Screening crystals of space group C2/m by volume per atom

We want a crystal with a volume per atom of 15.2 Å³, to within 0.3 Å³, from a list of 13 crystals of space group C2/m. The calculations, with PBE+U in VASP, go one candidate at a time. The mean atomic mass needs no new calculation, since it is known for every candidate. Here it is.

| candidate | mean atomic mass (u) |
|---|---|
| Li3Ni4CuO8 | 27.9 |
| Li2Fe2SeO6 | 27.3 |
| Ca2NiAs2O8 | 32.1 |
| VFe5O8 | 32.7 |
| CoNi3Ag4O8 | 49.7 |
| NaLa2VO6 | 44.8 |
| GdWClO4 | 62.9 |
| Na2Zr2MnF14 | 28.9 |
| V9Ag2O19 | 32.6 |
| SmV4Ni3O12 | 36.1 |
| K2Cr2Bi2O7 | 54.8 |
| Na3LiCr2O6 | 23.0 |
| Hf2FeAgF11 | 48.6 |

Earlier results for crystals of space group C2/m show that those with a higher mean atomic mass mostly have a larger volume per atom as well. This trend guides the choice among the candidates. Starting with Li2Fe2SeO6, we find a volume per atom of 10.8 Å³. Too low, so we move to a higher mean atomic mass. The choice is NaLa2VO6, whose mean atomic mass is 44.8 u, and its result is 14.8 Å³. Following a straight line through the latest pair of results gives a mean atomic mass of about 46.5 u. At 48.6 u, Hf2FeAgF11 is the closest candidate left, and it gives 15.3 Å³. The value now falls within the accepted range around the target, so this is the crystal the search was after.